# Which strain along [110] under uniaxial stress brings CdGeAs2 (I-42d) to the set uniaxial stress

For CdGeAs2 (I-42d), the strain along [110] under uniaxial stress is varied until the uniaxial stress is 1.1 GPa within 0.2 GPa. Each run is an r2SCAN calculation in the unnamed code. Possible settings: -3, -1.5, +1.5 and +3 % only.

At -3 % the result is -2.6 GPa. Next run: -1.5 %, chosen because the value is too low and more stretching needs more tensile stress. It gives -1.3 GPa. Drawing a straight line through the last two results puts the target near +1.3 %. Next run at +1.5 %, the nearest available, gives 1.1 GPa. This is within the tolerance, so the search ends.